Goal: find, among 12 crystals that contain mercury, a crystal with a maximum zone-centre phonon frequency without LO shift of 649 cm⁻¹, within 10 cm⁻¹. We run r2SCAN in VASP on one candidate at a time.

The table below collects the mean nearest-neighbour distance of the candidates, as found in earlier calculations.

<table>
<tr><th>candidate</th><th>mean nearest-neighbour distance (Å)</th></tr>
<tr><td>HgPt3 (Cu3Au type)</td><td>2.86</td></tr>
<tr><td>Cd3HgTeSe3 (P3m1)</td><td>2.69</td></tr>
<tr><td>HgPbTeS (P3m1)</td><td>2.78</td></tr>
<tr><td>HgCdSe2 (Cm)</td><td>2.66</td></tr>
<tr><td>Cu2HgSiTe4 (I-42m)</td><td>2.60</td></tr>
<tr><td>Cd2HgSeS2 (P3m1)</td><td>2.58</td></tr>
<tr><td>HgSe (P3_221)</td><td>2.52</td></tr>
<tr><td>SrHgO2 (R-3m)</td><td>2.12</td></tr>
<tr><td>Hg4Te3S (Pmm2)</td><td>2.72</td></tr>
<tr><td>Hg4Se3S (P-43m)</td><td>2.62</td></tr>
<tr><td>Hg4Se3S (P3m1)</td><td>2.64</td></tr>
<tr><td>CaHgSO (P6_3mc)</td><td>2.32</td></tr>
</table>

Here's a helpful pattern: among crystals that contain mercury, the mean nearest-neighbour distance and the maximum zone-centre phonon frequency without LO shift tend to move in opposite directions. A larger mean nearest-neighbour distance mostly means a lower maximum zone-centre phonon frequency without LO shift.

1. The first candidate is CaHgSO, which gives 525 cm⁻¹.
2. Too low. Next is SrHgO2, whose mean nearest-neighbour distance is smaller at 2.12 Å, and it gives 655 cm⁻¹.

That's within the tolerance of the target, so we have found our crystal.